Which strain along [110] under uniaxial stress gives K4NiPtH4 (P4/mmm) the wanted maximum zone-centre phonon frequency without LO shift

At which strain along [110] under uniaxial stress does the maximum zone-centre phonon frequency without LO shift of K4NiPtH4 (P4/mmm) reach 1962 cm⁻¹, within 1 cm⁻¹? We answer this with PBEsol calculations in GPAW 26.7.0. The calculations can be set up for the following settings and no others: -3, -2, -1 and 0 %.

Starting at -1 % gives 1968 cm⁻¹. This is too high, and one run does not show which way to go. A second run at -2 % gives 1965 cm⁻¹.

The last two runs define a line that meets the target near -3.0 %. Running at -3 %, the nearest setting, gives 1962 cm⁻¹. The deviation from the target of 1962 cm⁻¹ is within the tolerance, so no further runs are needed.